### Search over biaxial strain in the (001) plane for a prescribed mean nearest-neighbour distance in PtSn2Se3S3 (Cm)

The aim is to find the biaxial strain in the (001) plane at which the mean nearest-neighbour distance of PtSn2Se3S3 (Cm) equals 2.584 Å to within 0.001 Å. Calculations were performed with rVV10 in the unnamed code. Calculations are available only at 0, +0.8, +1.6 and +2.4 %.

Starting at +2.4 %, the calculation gives 2.601 Å.
It is known that stretching a crystal usually moves its atoms apart. As the value so far is too high, the next run used +0.8 % and yielded 2.585 Å.
This is within the tolerance, and the search ends after two runs.